## The mean nearest-neighbour distance of Cr2CdS4 (spinel) as a function of share of Cr replaced by Al

For Cr2CdS4 (spinel), the share of Cr replaced by Al is sought at which the mean nearest-neighbour distance equals 2.444 Å within a tolerance of 0.001 Å. The mean nearest-neighbour distance is calculated with PBE using the unnamed code. Calculations are available only at 0, 25, 50, 75 and 100 %.

A first calculation at 0 % yields 2.437 Å. A value that is too low at the very edge of the range leaves only one direction open. Accordingly, 25 % is tried next, with a result of 2.441 Å. A straight line through the two most recent results suggests the target near 44 %. The closest available setting is at 50 %, and there the value is 2.444 Å. The result meets the target of 2.444 Å within the tolerance, so the search stops after three runs.